We want the biaxial strain in the (100) plane at which NiPdSi2 (P2_1) has a density of 7.16 g/cm³. A deviation of up to 0.01 g/cm³ is acceptable. The calculations use PBEsol in SIESTA 5.4.2. Runs are available only at 0, +1.5, +3 and +4.5 %.

The first run, at +4.5 %, gives 6.99 g/cm³.

At this point the value is too low. A known fact helps here: stretching a crystal usually lowers its density. It points the search toward +3 %. The value for +3 % is 7.06 g/cm³.

By a linear estimate, the target lies at about +0.9 %. The nearest setting available is +1.5 %, which yields 7.16 g/cm³.

The result is close enough to 7.16 g/cm³. The search is complete after three runs.